**Searching crystals of space group Cm for a given band gap**

To find a crystal with a band gap of 0.62 eV, within 0.10 eV, candidates from a set of 12 crystals of space group Cm are calculated one by one. The calculations use HSE06 in VASP. Structural relaxation was done beforehand with r2SCAN, and the values here were calculated on those structures.

For every candidate, the mean atomic mass is already known. It is given in the following table.

| candidate | mean atomic mass (u) |
|---|---|
| Ba4Y2ScSbSe10 | 93.5 |
| GaAl3N4 | 25.8 |
| In2Cd3SnO8 | 58.1 |
| Ge3Sb2Te3Se2S | 94.0 |
| GaInAsN | 68.4 |
| ScGaIn4N6 | 54.8 |
| Al5SbAs3P | 51.2 |
| GaAlN2 | 31.2 |
| Zr3Hf3SN6O2 | 63.8 |
| Ge3C5 | 34.7 |
| AlGaIn2P4 | 56.3 |
| TaNb2VO10 | 41.3 |

Within crystals of space group Cm, previous results show an opposite trend between the two properties: as the mean atomic mass increases, the band gap mostly decreases. The next candidate is chosen with this in mind.

1. First, GaAl3N4 is calculated. Its band gap is 4.92 eV.
2. The last result is too high, so a crystal with a higher mean atomic mass is next: Ge3Sb2Te3Se2S, whose mean atomic mass is 94.0 u. It gives 0.64 eV.

With this result the search is complete. It took two runs in total.